Setting the density of VW (I4_1/amd) through adjustment of the biaxial strain in the (001) plane

For VW (I4_1/amd), the biaxial strain in the (001) plane is sought at which the density equals 13.74 g/cm³ within 0.03 g/cm³. The search uses PBEsol as implemented in VASP 6.6.1. Calculations can be run only at the following settings: -4.5, -3, -1.5 and 0 %.

A first calculation at 0 % returns 13.54 g/cm³. The value so far is too low. Since stretching a crystal usually lowers its density, the next setting lies on the side this indicates, and -1.5 % gives 13.73 g/cm³. The result is within tolerance, which concludes the search.